Calculations with PBEsol in Quantum ESPRESSO were used to find the pressure giving TiCu4S4 (I-42m) a density of 5.0 g/cm³, within 0.1 g/cm³. The set of settings was fixed in advance at 0, 5, 10 and 20 GPa, so runs could be made at these values only.

The run at 0 GPa came first and gave 4.8 g/cm³. With the value so far too low, the search moved to the side indicated by the physics, because pressure raises the density. The run at 5 GPa gave 5.0 g/cm³. The result fell within the tolerance, and no further runs were needed.